The aim here is to find at which biaxial strain in the (110) plane the density of MnSe (I-4m2) comes to 4.66 g/cm³, within 0.01 g/cm³. I answer this with PBE calculations in VASP. Calculations can be carried out only at the following settings: -3.6, -2.4, -1.2 and 0 %.

I started the search at 0 %, which gave 4.54 g/cm³. It is known that stretching a crystal usually lowers its density. As my value so far was too low, I moved to -1.2 %, where the calculation gave 4.57 g/cm³. This step went the right way but fell short, so the next run used -3.6 %. It gave 4.66 g/cm³. With this value inside the tolerance, I stopped the search after three runs in total.

Below, each of the runs described above appears in the order in which I performed it.

```
strain (%)  density (g/cm³)
0                      4.54
-1.2                   4.57
-3.6                   4.66
```